This search looks for the thickness of a film with (110) faces at which the surface energy of NiSi2 (fluorite) equals 1.095 J/m², to within 0.002 J/m². All runs are done with PET-OMat-S in UPET 0.3.1. Only 3.8, 7.6, 11.4 and 15.2 Å are possible as settings for the runs.

The first setting is 3.8 Å, and it gives 1.179 J/m². The result of the first run, taken at an end of the available settings, is too high. This leaves the settings on one side only. With 7.6 Å, the calculation gives 1.122 J/m².

The last step went the right way but not far enough. The next run, further on at 11.4 Å, gives 1.096 J/m². That meets the target within the tolerance, so the search finishes with three runs.